Which of 10 films that contain aluminium has an ionisation energy of 5.683 eV, to within 0.090 eV? The ionisation energy is calculated for one candidate after another with PBEsol in Quantum ESPRESSO 7.5.

Earlier calculations already provide band gap for all candidates, summarised in this table.

| candidate | crystal structure | film | band gap (eV) |
|---|---|---|---|
| Al4GaSb3P2(11-20) | R3m | 4.2 Å | 1.521 |
| AlGaInP3(010) | Cm | 3.9 Å | 1.903 |
| TaAlO4(010) | C2/c | 10.0 Å | 3.187 |
| Sr3Al2O6(101) | I4/mmm | 3.7 Å | 2.708 |
| Sc2AlIn3N6(010) | – | 10 Å, N at the surface | 0.415 |
| Al3InN4(11-20) | P3m1 | 8.0 Å | 1.406 |
| Al2In3As5(100) | Imm2 | 4.2 Å | 1.596 |
| ScAlIn2N4(110) | – | 9 Å, Al at the surface | 0.202 |
| Li2AlGaO4(010) | C2/m | 5.7 Å | 3.083 |
| AlHO2(010) | Pnma | 7.1 Å | 3.918 |

The choice of candidates draws on earlier results for films that contain aluminium, in which those with a larger band gap mostly show a higher ionisation energy. Starting with TaAlO4(010), the calculation gives 7.010 eV. Too high. Next is Al3InN4(11-20), whose band gap of 1.406 eV is smaller, with a result of 5.393 eV. Next, Al2In3As5(100) is chosen, since its band gap of 1.596 eV lies nearest to the 1.725 eV given by a straight line through the last two results. It gives 5.341 eV. Contrary to the rule of thumb, the value for Al2In3As5(100) lies further off, so band gap does not settle everything. The search goes on from here. Since the result is too low, AlGaInP3(010) is chosen next for its larger band gap of 1.903 eV, and it gives 5.671 eV. Being within the tolerance, this crystal concludes the search.